Which of 13 crystals of space group Pm has a bulk modulus of 127.20 GPa, within 5.00 GPa? We calculate the bulk modulus with SevenNet-l3i5 in SevenNet, one candidate at a time. We already know the volume per atom of each candidate from previous calculations. The values are as follows.

| candidate | volume per atom (Å³) |
|---|---|
| Ni3PtSi2Ge2 | 13.738 |
| CoNiPt2Ge4 | 15.077 |
| Ni3PtSi2Sn2 | 15.236 |
| AlIn3N4 | 14.597 |
| ZrHfSn2O8 | 12.182 |
| TaCo3Ru3Mo | 13.323 |
| Ni6Ir2Si7Ge | 12.989 |
| Ni3Pd2PtSi2 | 12.984 |
| NiPd2RuSi4 | 14.082 |
| In2AsP | 28.026 |
| Ni3PtSi2Pb2 | 16.625 |
| Ta2Nb4HgSn | 18.911 |
| Mg3CdCo2Te6 | 30.557 |

Earlier results on crystals of space group Pm point to a trend: where the volume per atom is larger, the bulk modulus is mostly lower. This trend guides the choice.

1. The first candidate is Ni3PtSi2Pb2. It gives 84.68 GPa.
2. The value is too low. Next comes ZrHfSn2O8, whose volume per atom of 12.182 Å³ is smaller, and it gives 128.81 GPa.

The result lies within the tolerance of the target, which makes this the crystal we seek.